# Finding the share of Na replaced by Li at which Na (hcp) has a given volume per atom

The task is to find the share of Na replaced by Li at which Na (hcp) has a volume per atom of 24.2 Å³. A deviation of 0.8 Å³ is allowed. Each run is a calculation with r2SCAN, done in GPAW. A calculation is possible at 0, 33.3, 83.3 and 100 %, but at no other setting.

The first run is at 0 %. It gives 37.7 Å³. Step 2. The value from the first run is too high. That run used an end setting, so all remaining settings lie on one side of it. We take 83.3 % next. The result is 23.9 Å³. The target of 24.2 Å³ is reached within the tolerance. The search ends after two runs. The exact target of 24.2 Å³ would lie at about 81.5 %, by interpolation between the runs.